Locating the pressure that yields a desired lattice parameter a for BaO (rock salt)

For BaO (rock salt), we vary the pressure until the lattice parameter a matches 5.485 Å to within 0.006 Å, calculated with rigid-ion Morse in LAMMPS. No setting other than 0, 1, 2 and 4 GPa can be sampled.

We start at 0 GPa and obtain 5.501 Å.

1 GPa is chosen next because the value is too high and pressure usually shortens the lattice parameters. This run gives 5.471 Å.

The search ends without a matching setting. Adjacent settings 0 GPa and 1 GPa bracket the target of 5.485 Å, yet both miss the tolerance. The nearer result belongs to 1 GPa (5.471 Å), and interpolation gives an estimate of about 0.5 GPa.